The question is which of 16 crystals that contain zinc has a Grüneisen parameter of 0.9, within 0.1. The Grüneisen parameter is calculated with PBEsol in Quantum ESPRESSO, one candidate at a time. Earlier calculations have already provided the bulk modulus of every candidate, summarised in the table that follows.

```
candidate         bulk modulus (GPa)
MgZnO2 (P-4m2)                 132.5
Sr2ZnN2 (I4/mmm)                72.8
ZnAu (CsCl type)               146.2
Y2ZnHg (Heusler)                71.6
SrZn2N2 (P-3m1)                124.0
ZnHgS2 (P3m1)                   66.5
Zn2TeSe (P-4m2)                 57.3
MgZnSe2 (P3m1)                  55.3
ZnHgS2 (P-4m2)                  70.1
MgZnS2 (P-4m2)                  68.0
ZnTe (wurtzite)                 51.9
ZnCO3 (R-3c)                   131.5
MgZnSe2 (P-4m2)                 56.0
MgZnO2 (P4/mmm)                173.5
SrZn5 (P6/mmm)                  68.8
MgZnTe2 (P-4m2)                 43.2
```

For crystals that contain zinc, earlier calculations indicate that where the bulk modulus is higher, the Grüneisen parameter is mostly larger as well. This trend steers the search.

1. First to be calculated is ZnAu, which comes out at 3.4.
2. The value is too high, which points to a lower bulk modulus. The next choice, MgZnTe2 at 43.2 GPa, yields 0.6.
3. By a linear estimate from the last two results, the target corresponds to a bulk modulus near 54.2 GPa. The closest remaining candidate is MgZnSe2 (P3m1) (55.3 GPa), which yields 0.6.
4. That is too low, so a crystal with a higher bulk modulus is chosen next: Y2ZnHg, whose bulk modulus is 71.6 GPa. It gives 1.4.
5. A linear estimate through the previous two points places the target at a bulk modulus near 61.4 GPa. Of the untried candidates, Zn2TeSe with 57.3 GPa lies closest and comes out at 0.8.

The value is close enough to the target of 0.9, so the search ends with this crystal.